We seek the strain along [111] under uniaxial stress that brings the transverse strain of Al3Co (Cu3Au type) to 1.3 %. The tolerance is 0.1 %. Calculations use CHGNet 0.3.0 in the chgnet package. Calculations are available only at -3, -1.5, +1.5 and +3 %.

The search begins at +3 %, with a result of -0.9 %.

The current result is too low. It is known that a crystal that is stretched in one direction usually shrinks across it. The search therefore moves to +1.5 %, which gives -0.5 %.

The direction is right. The step was not large enough, so we continue to -1.5 %. It gives 0.6 %.

Drawing a straight line through the last two results points to about -3.4 %. At the nearest setting, -3 %, the result is 1.3 %.

This value is close enough to 1.3 %. The search is complete after four runs.